Using the unnamed code with r2SCAN, several runs were made to find the strain along [110] under uniaxial stress at which CuBSe2 (I-42d) has a density of 5.749 g/cm³, allowing a difference of 0.008 g/cm³. No settings other than -3, -1.5, 0, +1.5 and +3 % can be used in the calculations.

At 0 %, the first calculation gives 5.708 g/cm³. Because stretching a crystal usually lowers its density, and the value at this point is too low, it makes sense to move to −1.5 %. This run gave 5.750 g/cm³. The target of 5.749 g/cm³ is reached at −1.5 %, where the value is 5.750 g/cm³. This needed two runs.